Finding the biaxial strain in the (001) plane at which TaCo3Ru3W (P4mm) reaches a target density

To find the biaxial strain in the (001) plane at which the density of TaCo3Ru3W (P4mm) is 13.302 g/cm³, within 0.020 g/cm³, I ran a series of calculations with r2SCAN in VASP. Bear in mind that the calculations can be set up at -1.5, -0.75, 0, +0.75 and +1.5 % and at no other settings.

At 0 %, the first calculation came out at 13.491 g/cm³.

The value so far was too high, and since stretching a crystal usually lowers its density, the next setting had to lie on the side that corrects this. I chose +1.5 %, which gave 13.314 g/cm³.

Since this lies within the tolerance, the search was complete after two runs.